### Finding the biaxial strain in the (10-10) plane that gives Ru (hcp) the wanted in-plane stress

At which biaxial strain in the (10-10) plane does the in-plane stress of Ru (hcp) reach 12.294 GPa, within 2.000 GPa? We answer this with PET-OMAD-S calculations in UPET. We pick the answer from -3, -1.5, +1.5 and +3 %, because those are the only settings we can run.

The first run, at +3 %, gives 17.378 GPa. With the value too high, we turn to +1.5 %, because more stretching needs more tensile stress. This run gives 9.436 GPa. Our runs at +1.5 % and +3 % enclose 12.294 GPa, but both miss it by more than the tolerance, and no setting lies between them. We therefore report +1.5 % as the closest, with 9.436 GPa. A linear estimate places 12.294 GPa at about +2.0 %.